At what share of As replaced by P does the mean nearest-neighbour distance of CaAgAs (P-62m) reach 2.858 Å, within 0.004 Å? This is determined by calculations with SevenNet-0 in SevenNet. Runs may be made at 0, 33.3, 66.7 and 100 %. No other settings are possible.

At 66.7 %, the first calculation yields 2.782 Å. As the value is below the target and one run cannot show the direction, the next run is at 33.3 %. The result is 2.820 Å. The last step did not go far enough. Continuing to 0 % gives 2.856 Å. This agrees with the target of 2.858 Å within the tolerance. The search stops.